Searching crystals with the half-Heusler structure that contain bismuth for a chosen linear thermal expansion coefficient at 300 K

Which of 12 crystals with the half-Heusler structure that contain bismuth has a linear thermal expansion coefficient at 300 K of 8.6 ×10⁻⁶/K, within 0.3 ×10⁻⁶/K? We calculate the linear thermal expansion coefficient at 300 K with PBEsol in VASP 6.6.1, one candidate at a time.

From earlier calculations, each candidate has the following Debye temperature:

| candidate | elastic Debye temperature (K) |
|---|---|
| LiCdBi | 179 |
| ZrCoBi | 321 |
| MgNiBi | 268 |
| NbFeBi | 303 |
| YPdBi | 244 |
| MgCuBi | 246 |
| InNiBi | 206 |
| ScNiBi | 319 |
| LuNiBi | 265 |
| MgPdBi | 216 |
| CaAuBi | 195 |
| YNiBi | 292 |

The choice follows a trend seen in earlier results for crystals with the half-Heusler structure that contain bismuth. Those with a higher Debye temperature mostly have a smaller linear thermal expansion coefficient at 300 K. For InNiBi, our first candidate, the linear thermal expansion coefficient at 300 K is 16.0 ×10⁻⁶/K. The value is too high. Next comes ScNiBi, whose Debye temperature of 319 K is higher, and it gives 10.9 ×10⁻⁶/K. Since the value lies above the target, we move to a higher Debye temperature and take ZrCoBi, at 321 K. It yields 8.5 ×10⁻⁶/K. This crystal meets the requirement, and we end the search.